# Finding a crystal with a specified mean nearest-neighbour distance among crystals of space group Pmm2

We ask which of 15 crystals of space group Pmm2 has a mean nearest-neighbour distance of 2.230 Å, within 0.030 Å. We compute the mean nearest-neighbour distance for one candidate at a time with PET-MAD-S 1.6 in UPET. For guidance, the known mean atomic mass of each candidate appears below.

```
candidate   mean atomic mass (u)
In2CuAg                    100.3
Cd3SbP                      98.0
TaWMo2P4                    85.1
Al2SbAs                     62.7
CaZnAsI                     76.8
TiTa                       114.4
Al7GaN8                     23.2
Al3Ag5Sb4                   92.3
CsLaAl2Ge2                  78.5
InAgAu2                    154.2
ScInN2                      46.9
HfTi3Si4                    54.3
InBSbP                      69.6
Ba2NbBiO6                   67.3
TiTaNb2Si4                  65.9
```

The choice of candidates follows a trend in earlier results for crystals of space group Pmm2. There, a higher mean atomic mass mostly comes with a larger mean nearest-neighbour distance.

The first candidate is Ba2NbBiO6. Its mean nearest-neighbour distance comes out as 2.128 Å. This falls short of the target. The next candidate has a higher mean atomic mass. We choose CsLaAl2Ge2, with 78.5 u, which yields 2.800 Å. By a linear estimate, the target corresponds to a mean atomic mass of about 69.0 u. InBSbP, at 69.6 u, is the nearest remaining choice. It yields 2.214 Å. It matches 2.230 Å within the tolerance. The search ends after three runs.